Which of 10 crystals that contain tantalum has a density of 6.4 g/cm³, within 0.2 g/cm³? We calculate the density with PBE in CP2K 2026.2, one candidate at a time.

For every candidate, the mean atomic mass is known in advance and listed below.

\begin{tabular}{lrr}
\hline
candidate & structure & mean atomic mass (u) \\
\hline
Ta4VC5 & C2/m & 83 \\
TaNbW2O8 & Cmm2 & 64 \\
TaNbP2 & Imm2 & 84 \\
Y3TaO7 & Cmcm & 51 \\
TaNb3Co12 & P4/mmm & 73 \\
ZrTaF6 & Fm-3m & 48 \\
TiTaNbC3 & I4mm & 60 \\
Ta2As3P & Cm & 103 \\
Zr2TiTaSi4 & Pmmm & 65 \\
TaGe & I4\_1md & 127 \\
\hline
\end{tabular}

We can use what earlier results tell us about crystals that contain tantalum. In these, the ones with a higher mean atomic mass mostly also have a higher density, and this steers the search.

The search opens with TiTaNbC3, whose calculated density is 9.1 g/cm³. The value lies above the target, so we turn to ZrTaF6, whose mean atomic mass of 48 u is lower. It comes out at 4.4 g/cm³. A linear estimate from the last two results suggests a mean atomic mass of roughly 53 u. Y3TaO7, with 51 u, is the nearest candidate left, and its result is 6.3 g/cm³. This is the crystal we were looking for.